Searching crystals that contain tellurium for a given effective electron mass

The task: find, among 12 crystals that contain tellurium, a crystal whose effective electron mass is 0.286 mₑ within 0.020 mₑ. We run PBE in GPAW 26.7.0, one candidate at a time. Before these calculations, the structures had been relaxed with PBEsol. Here is the minimum direct gap of each candidate, as found in earlier calculations.

| candidate | structure | minimum direct gap (eV) |
|---|---|---|
| Pb6TeS5 | P3m1 | 0.70 |
| TeO2 | P4_12_12 | 2.85 |
| BaTe | rock salt | 1.88 |
| Mg2TeS | P-4m2 | 1.80 |
| Zn2Cd2Te3Se | C2 | 0.92 |
| Zn2CdTeS2 | P3m1 | 0.36 |
| ZnCd3TeSe3 | P3m1 | 0.63 |
| WTeO6 | P2_1 | 1.61 |
| MgCd2Te3 | Imm2 | 1.30 |
| Cd4Te3Se | P3m1 | 0.43 |
| Bi3SbTe3S3 | Cm | 0.70 |
| MgZnHg2Te4 | Pmm2 | 0.38 |

In earlier results for crystals that contain tellurium, the effective electron mass was mostly larger where the minimum direct gap was larger. This tells us which candidate to try next.

The first calculation, for WTeO6, gives an effective electron mass of 0.556 mₑ.

That is too high, so the next pick has a smaller minimum direct gap: Pb6TeS5, at 0.70 eV. It gives 0.279 mₑ.

So this crystal is the one we were looking for.